Screening crystals of three elements for a target bulk modulus

Among 10 crystals of three elements, one with a bulk modulus of 46.6 GPa, within 6.0 GPa, is sought. Calculations with LDA in GPAW are run one candidate at a time. The table below shows the volume per atom for each candidate. The values come from earlier calculations.

\begin{tabular}{lrr}
\hline
candidate & structure & volume per atom (Å³) \\
\hline
Cd3HgTe4 & P-43m & 32.71 \\
TiSi4C5 & R3m & 10.65 \\
BaZrO3 & cubic perovskite & 14.19 \\
TaClF3 & cubic perovskite & 12.66 \\
AlGaAu & half-Heusler & 17.84 \\
AlInBi2 & P-4m2 & 33.59 \\
NbSiC2 & P-4m2 & 11.97 \\
BaPd2P2 & I4/mmm & 18.03 \\
TiAlNi2 & Heusler & 12.00 \\
Be2CdS3 & I-4m2 & 16.74 \\
\hline
\end{tabular}

For crystals of three elements, earlier results link the volume per atom and the bulk modulus. A larger volume per atom mostly means a lower bulk modulus. The choice of candidates follows this rule.

1. The search begins with NbSiC2. Its bulk modulus is 205.8 GPa.
2. This is too high, so the next candidate has a larger volume per atom: Cd3HgTe4, with 32.71 Å³. It gives 47.3 GPa.

The result is close enough to the target of 46.6 GPa. This crystal is the answer, found after two runs.